The exercise asked at which biaxial strain in the (001) plane the strain normal to the plane of Be2Cd3Se4S (I-4m2) reached 2.98 %, within 0.30 %. Calculations with HSE06 in VASP 6.6.1 were used to answer it. Runs could be carried out only at -3, -1.5, +1.5 and +3 %, so the search was restricted to these settings.

The first run, at -1.5 %, gave 1.56 %. At this stage the value was too low. It is known that a crystal that is stretched in a plane usually gets thinner across it. The search therefore continued with -3 %, and the result was 3.10 %. This fell within the tolerance, so the search was complete after two runs.